Hunting for a particular ionisation energy among films with (10-11) faces

The task is to find, among 8 films with (10-11) faces, one with an ionisation energy of 3.48 eV, give or take 0.07 eV. Candidates are calculated one by one with PBE in SIESTA 5.4.2.

Earlier calculations already give the band gap of each candidate, as the table below shows.

| candidate | crystal structure | film | band gap (eV) |
|---|---|---|---|
| LiNbO3(10-11) | R-3 | 17.3 Å | 3.6 |
| In2O3(10-11) | R-3c | 9.2 Å | 0.8 |
| Na2Nb2SO5(10-11) | – | 9 Å, S at the surface | 2.7 |
| Na2Nb2SeO5(10-11) | – | 9 Å, Se at the surface | 2.4 |
| NaNbO3(10-11) | R-3 | 4.5 Å | 3.8 |
| Al2O3(10-11) | R-3c | 6.0 Å | 4.8 |
| TiO2(10-11) | P3_121 | 7.8 Å | 3.3 |
| BaCd2As2(10-11) | P-3m1 | 10.6 Å | 0.7 |

Previous results for films with (10-11) faces suggest a useful rule: where the band gap is larger, the ionisation energy is mostly higher too. The search makes use of this. First up is NaNbO3(10-11): its ionisation energy comes out at 6.16 eV. That is too high, so the next candidate should have a smaller band gap: In2O3(10-11), with 0.8 eV. It gives 6.39 eV. In2O3(10-11) goes the wrong way, which shows that the band gap alone does not decide the outcome. The search continues. Since the value is above the target, a crystal with a smaller band gap comes next. BaCd2As2(10-11), whose band gap is 0.7 eV, yields 3.51 eV. This crystal is the one the search set out to find.